## A search among crystals of three elements for a given volume per atom

Calculations with PBE in VASP 6.6.1 are made one candidate at a time to find which of 11 crystals of three elements has a volume per atom of 8.0 Å³, within 0.9 Å³.

Each candidate is listed below with its mean atomic mass, which is already known.

| candidate | structure | mean atomic mass (u) |
|---|---|---|
| In4Sb3As | P-43m | 112 |
| Ba3PdOs | Pm-3m | 142 |
| GeSn2Se3 | I4/mmm | 91 |
| GaSeF | Amm2 | 56 |
| Zr2BiN2 | P4_2/mmc | 84 |
| PrInBr4 | I4/mmm | 96 |
| SmTa3Cl2 | P4mm | 127 |
| VAl4N5 | C2/m | 23 |
| NdPbI4 | P4/mmm | 143 |
| Lu2AsP | P4/mmm | 114 |
| ZrOsP3 | P4/mmm | 75 |

Among crystals of three elements, those with a higher mean atomic mass have mostly had a larger volume per atom in earlier results, and the search uses this as a guide.

1. For ZrOsP3, the first candidate, the volume per atom comes out as 25.4 Å³.
2. The value lies above the target, so VAl4N5, whose mean atomic mass is lower at 23 u, is calculated next. It gives 8.5 Å³.

This crystal therefore meets the criterion, and the search stops after two runs.